This search targets a minimum direct gap of 3.034 eV (within 0.100 eV) among 9 crystals that contain hafnium. I calculate candidates one by one with PBEsol in VASP.

From earlier calculations, I have the following values of mean nearest-neighbour distance for the candidates.

```
candidate          structure  mean nearest-neighbour distance (Å)
BaHfTiSnO6             F-43m                               2.1526
Zr2HfTiO8              P-42m                               1.9892
HfAg2MoO6                R-3                               2.0177
BaHf2PbS6             P4/mmm                               2.6577
HfGeO3      cubic perovskite                               2.1946
BaHfN2                P4/nmm                               2.2126
HfTiO4                  Pnc2                               1.9104
Hf3SiO8                  R-3                               1.8945
BaCaHf2O6                 Pm                               2.1492
```

In earlier results for crystals that contain hafnium, candidates with a larger mean nearest-neighbour distance mostly showed a smaller minimum direct gap. I choose the next candidate accordingly.

The first candidate is BaCaHf2O6, for which I obtain 3.763 eV. With the result above the target, I move to BaHfN2, whose mean nearest-neighbour distance of 2.2126 Å is larger. The calculation gives 1.122 eV. Following a straight line through the last two results, the target should lie near a mean nearest-neighbour distance of 2.1667 Å. The closest remaining candidate, BaHfTiSnO6 at 2.1526 Å, gives 2.515 eV. For a target of 3.034 eV, the results so far narrow the expected mean nearest-neighbour distance to the interval from 2.1492 Å to 2.1526 Å. None of the untried candidates lies within this interval, and the search therefore ends without a hit. The best result, obtained for BaHfTiSnO6, was 2.515 eV.